Band gap of Na2CO3 (C2/m) as a function of biaxial strain in the (100) plane

The aim is to find the biaxial strain in the (100) plane at which the band gap of Na2CO3 (C2/m) equals 3.817 eV to within 0.010 eV. Calculations were performed with PBE in VASP. Calculations are available only at 0, +1.2, +2.4 and +3.6 %.

The first run, at 0 %, gives 3.860 eV. A value that is too high at the very end of the range leaves only the settings on one side to be tried, and the search accordingly moved to +2.4 %, where the result was 3.716 eV. The last two results, connected by a straight line, meet the target at about +0.7 %. At +1.2 %, the closest available setting, the result is 3.790 eV. The target of 3.817 eV lies between the results for the neighbouring settings 0 % and +1.2 %, but neither is within the tolerance. The closest is +1.2 %, with 3.790 eV. Linear interpolation between the two results reaches the target at about +0.7 %.

The runs are collected below in the order in which they were made.

| strain (%) | band gap (eV) |
|---|---|
| 0 | 3.860 |
| 2.4 | 3.716 |
| 1.2 | 3.790 |